This example searches among 11 crystals of space group P3m1 that contain sulfur. The goal is a minimum direct gap of 0.921 eV, within 0.070 eV. Each run calculates one candidate with HSE06+D3(BJ) in VASP. The structures used here come from an earlier relaxation with PBEsol. The mean atomic mass of each candidate is already known. It is listed below.

```
candidate   mean atomic mass (u)
Zn2SeS                        60
Cd2TeS                        96
Zn5PbS6                       61
LaAgSO                        74
CdHgS2                        94
Zn2Hg2SeS3                    88
CdHgSeS                      106
CdZnS2                        60
Cd2SeS                        84
Cd2HgSeS2                     95
Zn5SnS6                       53
```

What do earlier results tell us? For crystals of space group P3m1 that contain sulfur, the minimum direct gap is mostly smaller when the mean atomic mass is higher. We pick candidates with this in mind.

The first candidate is Cd2HgSeS2. Its minimum direct gap comes out as 1.173 eV.

Too high. We move to a higher mean atomic mass and choose CdHgSeS (106 u). This gives 0.809 eV.

We are too low. A crystal with a lower mean atomic mass should help. Cd2TeS has 96 u and gives 0.905 eV.

This is the crystal sought. We found it after three runs.